### How to find the biaxial strain in the (001) plane that gives SnSiO4 (Cmmm) a wanted mean nearest-neighbour distance

Using PBEsol in VASP 6.6.1, we calculate the mean nearest-neighbour distance of SnSiO4 (Cmmm) at several settings of the biaxial strain in the (001) plane, looking for the one that gives 1.848 Å within 0.001 Å. Runs are available at 0, +1, +2 and +3 % and at no other settings.

Our starting point is 0 %, which gives 1.839 Å. The value so far is too low. We know that stretching a crystal usually moves its atoms apart, so the next setting to try is +2 %. It gives 1.857 Å.

From a linear estimate through the last two runs we get about +1.0 %, so we run at the nearest available setting, +1 %. It gives 1.848 Å. That result is close enough to 1.848 Å, and we can stop.